This entry searches 12 crystals that contain titanium for one whose density of states near the Fermi level is 1.492 states/eV per atom to within 0.050 states/eV per atom. Candidates are calculated one after another with PBE, using VASP.

For each candidate the volume per atom is already known from earlier calculations, and these values are collected in the following table.

| candidate | volume per atom (Å³) |
|---|---|
| TiTaC2 (P-4m2) | 13.7 |
| TiTa2CN2 (Amm2) | 11.6 |
| TiVSi4 (Amm2) | 13.7 |
| Ti3Co3Si2Ge (P-62m) | 13.3 |
| TiVAl2 (P4/mmm) | 15.2 |
| Ca2TiMoO6 (Fm-3m) | 12.1 |
| TiO (C2/m) | 10.9 |
| Ti3Ni2 (P-3m1) | 15.4 |
| TiW (R-3m) | 16.6 |
| Ti6BiSb (P-6m2) | 18.2 |
| TiAl3 (Cu3Au type) | 15.8 |
| HfTiCN (Cm) | 11.1 |

Earlier results for crystals that contain titanium show that those with a larger volume per atom mostly have a higher density of states near the Fermi level, and this guides the choice of candidates. The search opens with TiAl3, for which the result is 0.589 states/eV per atom. As the result is too low, the search moves to a larger volume per atom and takes Ti6BiSb (18.2 Å³), which comes out at 1.501 states/eV per atom. With this the result falls inside the tolerance, which identifies the crystal that was looked for.